Finding a crystal with a chosen band gap among crystals that contain zinc

The question is which of 11 crystals that contain zinc has a band gap of 2.90 eV, within 0.06 eV. The band gap is calculated with r2SCAN+D3(BJ)-ATM in the unnamed plane-wave code, one candidate at a time. Before these calculations, the structures had been relaxed with a different method, r2SCAN. Here are the candidates with their mean atomic mass, which is known beforehand.

```json
[
  {"candidate": "Zn2SeS (I-42d)", "mean atomic mass (u)": 60.4},
  {"candidate": "Zn5Cd2Te7 (R3m)", "mean atomic mass (u)": 103.2},
  {"candidate": "MgZn4O5 (I4/mmm)", "mean atomic mass (u)": 36.6},
  {"candidate": "Zn4Cd2Te3S3 (Cm)", "mean atomic mass (u)": 80.4},
  {"candidate": "Zn5Cd2Se7 (R3m)", "mean atomic mass (u)": 78.9},
  {"candidate": "MgZnSeS (Cc)", "mean atomic mass (u)": 50.2},
  {"candidate": "BaZnSO (Cmcm)", "mean atomic mass (u)": 62.7},
  {"candidate": "MgZnO2 (Pmc2_1)", "mean atomic mass (u)": 30.4},
  {"candidate": "Zn4SeS3 (P3m1)", "mean atomic mass (u)": 54.6},
  {"candidate": "Zn5Cd2S7 (R3m)", "mean atomic mass (u)": 55.4},
  {"candidate": "ZnCdSe2 (P3m1)", "mean atomic mass (u)": 83.9}
]
```

For crystals that contain zinc, previous results suggest that the mean atomic mass and the band gap tend to move in opposite directions. So a candidate with a higher mean atomic mass is likely to have a smaller band gap. For Zn5Cd2Te7, the first one tried, the band gap is 1.35 eV. The result is below the target, so I moved to a crystal with a lower mean atomic mass, namely MgZnSeS (50.2 u). That gives 2.92 eV. So this crystal is the one, found after two runs.